# Which biaxial strain in its plane gives Ge2Bi2Se5 (single layer) the wanted ionisation energy

At which biaxial strain in its plane does the ionisation energy of Ge2Bi2Se5 (single layer) reach 5.871 eV, within 0.006 eV? This is answered with HSE06 calculations in VASP. Calculations can be carried out only at the following settings: -0.5, 0, +0.5 and +1 %.

A first run at +1 % yields 5.938 eV.

With the first run at the end of the available range and its result too high, all remaining candidates lie on one side. 0 % is tried next and gives 5.873 eV. This meets the target of 5.871 eV within the tolerance, and no further runs are needed after two runs.